Which biaxial strain in the (100) plane sets the minimum direct gap of Si3GeO8 (C2/m) to a given value

For Si3GeO8 (C2/m), I searched for the biaxial strain in the (100) plane that gives a minimum direct gap of 4.1 eV within 0.1 eV, using PBE in SIESTA. Only -3, -1.5, 0, +1.5 and +3 % can be run, and nothing in between.

At 0 % the result is 3.4 eV. The value is below target. To find the direction, a second run at -1.5 % gives 3.7 eV. The last two runs, joined by a straight line, reach the target at roughly -3.5 %. At -3 %, the nearest possible setting, the result is 4.1 eV. That is within the tolerance of the target, so the search stops here after three runs.

Each run mentioned above is listed below, in the order it was performed.

| strain (%) | minimum direct gap (eV) |
|---|---|
| 0 | 3.4 |
| -1.5 | 3.7 |
| -3 | 4.1 |